Target: a density of 5.02 g/cm³ for Zr2WMoS8 (Pm), within 0.01 g/cm³. Setting to vary: biaxial strain in the (001) plane. Each value is calculated with PBE+D3(BJ) in VASP 6.6.1. The setting is limited to a fixed set. It can take 0, +1, +2 and +3 %, and nothing in between.

Starting at 0 % gives 5.25 g/cm³. We try +2 % next, because the value is too high and stretching a crystal usually lowers its density. The run gives 5.10 g/cm³. From the last two runs, a linear estimate gives about +3.1 %. The closest setting we can use is +3 %. This gives 5.02 g/cm³. The tolerance is met, and no further run is needed.